This section determines which biaxial strain in the (001) plane brings the band gap of Rb2S (antifluorite) to 1.975 eV within 0.004 eV, using PBEsol in GPAW. Calculations are available only at -1.6, -0.8, 0, +0.8 and +1.6 %.

The search starts at 0 %, where the result is 2.005 eV. The value exceeds the target, but one run alone does not reveal the direction to go. A second run at +0.8 % gives 1.975 eV. The result is close enough to 1.975 eV to lie within the tolerance, so the search stops here.